Finding the biaxial strain in the (10-10) plane that gives Sc2In (P6_3/mmc) a chosen mean nearest-neighbour distance

This part searches for a value of the biaxial strain in the (10-10) plane that brings the mean nearest-neighbour distance of Sc2In (P6_3/mmc) to 2.9040 Å. Results within 0.0040 Å count as a match. The method is PBEsol, and the program is VASP 6.6.1. Runs are possible only at the following settings: -3.6, -2.4, -1.2 and 0 %.

At 0 %, the first run gives 2.9548 Å. So far the result is too high. Since stretching a crystal usually moves its atoms apart, the next setting should be -1.2 %. The run with -1.2 % gives 2.9351 Å. I drew a straight line through the last two results. It meets the target at about -3.1 %. The nearest setting is -3.6 %, which gives 2.8973 Å. The target lies between the results at -3.6 % and -1.2 %. So the next run is at -2.4 %, between them. It gives 2.9159 Å. No setting meets the target of 2.9040 Å. It falls between the results for -3.6 % and -2.4 %, which are neighbours. Both results miss the tolerance. The best choice is -3.6 %, which gives 2.8973 Å. Linear interpolation puts the target at about -3.2 %.

The following table gives each run in the order of calculation.

\begin{tabular}{lr}
\hline
strain (\%) & mean nearest-neighbour distance (Å) \\
\hline
0 & 2.9548 \\
-1.2 & 2.9351 \\
-3.6 & 2.8973 \\
-2.4 & 2.9159 \\
\hline
\end{tabular}